Search over strain along [010] under uniaxial stress for a given volume per atom of Si3Ge3N8 (Pm)

The aim is to find the strain along [010] under uniaxial stress at which the volume per atom of Si3Ge3N8 (Pm) reaches 11.33 Å³, to within 0.01 Å³. This is answered with PBEsol calculations in VASP 6.6.1. It should be borne in mind that the workflow permits runs at -2.25, -1.5, -0.75 and 0 % alone.

Run one is made at 0 % and gives 11.38 Å³. The value so far is too high. Since stretching a crystal usually gives it more volume, the next setting lies on the side this indicates, and -1.5 % gives 11.28 Å³. On a linear estimate from the two most recent runs, the target lies near -0.75 %. A run at -0.75 %, the nearest available setting, gives 11.33 Å³. This falls within tolerance, so the search is complete after three runs.